Among 13 crystals of three elements, we look for a minimum direct gap of 2.379 eV, with a tolerance of 0.200 eV. The minimum direct gap is calculated with PBE in Quantum ESPRESSO, one crystal after another. All calculations start from structures relaxed with LDA.

We already know the mean atomic mass of all candidates. It is listed here.

```
candidate  structure  mean atomic mass (u)
GaCuSe2        I-42d                  72.8
Na3ClO         Pm-3m                  24.1
WAs2O7        P2_1/c                  44.6
AlIn6P7        I-4m2                  66.6
GaPO4         P3_121                  27.4
MgSiN2           R3m                  20.1
Si2GeN4           Pm                  26.4
Ca4P2O        I4/mmm                  34.0
YAl3O6            R3                  26.6
SrTiO3          P4mm                  36.7
Ga2InN3         P3m1                  49.4
CaZnO2          P3m1                  34.4
Sc2ZnO4       spinel                  31.3
```

The choice is guided by a trend seen in earlier results for crystals of three elements: a higher mean atomic mass mostly means a smaller minimum direct gap.

For Ca4P2O, the first candidate, the minimum direct gap is 1.411 eV. This is too low, so we go to a crystal with a lower mean atomic mass: Na3ClO, whose mean atomic mass is 24.1 u. It gives 2.345 eV. This crystal meets the target of 2.379 eV, so the search stops after two runs.